Suppose we want the Drude plasma energy of Ru (hcp) to be 9.389 eV, give or take 0.030 eV. What biaxial strain in the (0001) plane is needed? Calculations with r2SCAN, using the unnamed code, will tell us. Only the following settings are available for the runs: -3, -2, -1 and 0 %.

The first run, at 0 %, gives 8.977 eV.

Because the first run was already at an extreme setting and came out too low, only settings in the other direction remain. We therefore move to -2 %, which gives 9.382 eV. This is within the tolerance, so the search ends here.